Using PBE+D3(BJ) in VASP, we search 10 crystals of space group Cm for one with an effective hole mass of 0.460 mₑ, allowing a deviation of 0.030 mₑ. Candidates are calculated one at a time. Before these calculations, the structures had been relaxed with another method, PBEsol.

The band gap of each candidate is known from earlier calculations and is listed below.

\begin{tabular}{lr}
\hline
candidate & band gap (eV) \\
\hline
MgCd2HgTe4 & 0.752 \\
Na3Cu5O4 & 0.906 \\
Rb3Ge3I6Br2Cl & 0.566 \\
Rb3Ge3I6BrCl2 & 0.521 \\
Al2GaAsP2 & 1.397 \\
Zn5CdSe2S4 & 1.465 \\
Al4AsP3 & 1.459 \\
Al2GaSb2As & 0.359 \\
MgZnO2 & 1.972 \\
Mg2Cd2SeS3 & 1.911 \\
\hline
\end{tabular}

The choice of candidate is guided by earlier results for crystals of space group Cm, in which a larger band gap mostly came with a larger effective hole mass.

The search starts with MgCd2HgTe4, which gives 0.174 mₑ. That is too low. Moving to a larger band gap, we take Al4AsP3, whose band gap is 1.459 eV. Its result is 0.323 mₑ. Since the result is below the target, we look for a larger band gap. Mg2Cd2SeS3, at 1.911 eV, gives 0.603 mₑ. The value lies above the target. We therefore choose a crystal with a smaller band gap, namely Zn5CdSe2S4 (1.465 eV), which gives 0.359 mₑ. The search ends without finding the crystal. As the rule guiding the search and the results so far suggest, its band gap should be between 1.465 eV and 1.911 eV. No candidate that has not yet been tried lies in this interval. Of the crystals computed, Zn5CdSe2S4 gave the closest value, 0.359 mₑ.